The density of TiSi3O8 (Immm) is to be brought to 5.847 g/cm³ (tolerance 0.200 g/cm³) by varying the share of Si replaced by Hf. Each run uses PBEsol in Quantum ESPRESSO 7.5. Runs can be set up at 0, 33.3, 66.7 and 100 %. Intermediate settings are not possible.

At 100 % the first run gives 8.250 g/cm³.

The starting setting was the end of the available range, and its value was too high. The search can move in one direction only. Next: 33.3 %, giving 5.894 g/cm³.

That meets the target 5.847 g/cm³ within tolerance. Search stopped after two runs.